Here's a search for the pressure at which Si3Ge4Pb2C (R3m) has a volume per atom of 21.163 Å³ (tolerance 0.080 Å³). All runs are PBEsol, done in VASP 6.6.1. Keep in mind that runs are only possible at 0, 1.5, 3 and 4.5 GPa, so the answer has to be one of those settings.

At 0 GPa, the first calculation comes out at 22.355 Å³. As the value is too high and pressure lowers the volume per atom, the search shifts to 3 GPa. That run gave 21.394 Å³.

Right direction, not enough distance. Going further to 4.5 GPa gives 20.983 Å³. The target of 21.163 Å³ falls between the results for 3 GPa and 4.5 GPa, two neighbouring settings, yet neither one is close enough. 4.5 GPa comes nearest at 20.983 Å³. Interpolating linearly between them puts the target at roughly 3.8 GPa.